The aim is a density of 5.232 g/cm³ (within 0.300 g/cm³) among 14 crystals of three elements. PBE calculations in SIESTA treat one candidate at a time. The mean atomic mass of each candidate is already known and listed below.

| candidate | structure | mean atomic mass (u) |
|---|---|---|
| SrSnO3 | P4/mbm | 51 |
| MnAgBr2 | R3m | 81 |
| K2SnBr6 | Fm-3m | 75 |
| RbCd4As3 | P4/mmm | 95 |
| NiIrSi2 | P4mm | 77 |
| Sc2NbO5 | Cmc2_1 | 33 |
| Si3GeSn2 | Cm | 66 |
| HfTaRe | Imma | 182 |
| BaSrF4 | Imma | 50 |
| Ti2MoN3 | P-3m1 | 39 |
| Mg4CuS5 | I4/mmm | 32 |
| HfMo2N3 | C2/m | 69 |
| Co4PdSi10 | I4/mmm | 42 |
| Mn2SO | R-3m | 39 |

Within crystals of three elements, previous results link a higher mean atomic mass mostly to a higher density. The next candidate is chosen with this in mind.

1. The calculation for Mn2SO comes first and returns 4.805 g/cm³.
2. Next is Co4PdSi10, whose mean atomic mass of 42 u is higher. Its result is 5.073 g/cm³.

This identifies the crystal sought, which concludes the search.